The aim is to establish, by PET-MAD-S 1.6 calculations in UPET 0.3.1, the strain along [001] under uniaxial stress at which the uniaxial stress of Al6Cu3Pt (Pm) equals 2.559 GPa to within 0.300 GPa. The settings that can be calculated are -2, -1, +1 and +2 %. Values in between cannot be run.

We began at +2 %, which gives 3.540 GPa. The value so far is too high. Since more stretching needs more tensile stress, the next setting is -1 %, on the side this indicates. It gives -2.023 GPa.

The target lies between the results at -1 % and +2 %, so the next run was at +1 %, between them. It gives 1.829 GPa. No available setting is acceptable. The results for +1 % and +2 %, adjacent in the range, lie either side of the target of 2.559 GPa but both outside tolerance. +1 % gives the nearer value, 1.829 GPa, and linear interpolation suggests about +1.4 %.